The aim is to find the share of Ag replaced by Cu at which the lattice parameter b of InAgS2 (Ama2) equals 7.83 Å to within 0.02 Å. Calculations were performed with SevenNet-0+D3(BJ) in SevenNet. Calculations are available only at 0, 25, 50, 75 and 100 %.

At 25 %, the first calculation yields 8.09 Å. This is above the target. A single run does not show which direction to take, so a second run was made at 75 %, giving 7.83 Å. The deviation from the target of 7.83 Å is within the tolerance, and the search ends after two runs.